# BN (wurtzite): finding the right share of N replaced by P for a target entropy at 298 K

What share of N replaced by P puts the entropy at 298 K of BN (wurtzite) at 5.8 J/(K·mol of atoms)? Within 0.4 J/(K·mol of atoms) is good enough. We try settings one by one with PET-OMAD-S in UPET. The choices are 0, 25, 50, 75 and 100 %. Those are the only settings we can run.

At 50 %, the result is 8.0 J/(K·mol of atoms). That's our starting point. The value is too high. To see which way it moves, we need a second run. At 100 % it's 10.8 J/(K·mol of atoms). Draw a straight line through the last two runs. It hits the target at about 11 %. The nearest setting we can use is 0 %. There we get 3.6 J/(K·mol of atoms). A linear estimate from the last two runs says about 31 %. Closest available is 25 %. It gives 6.0 J/(K·mol of atoms). That is inside the tolerance. We end the search after four runs.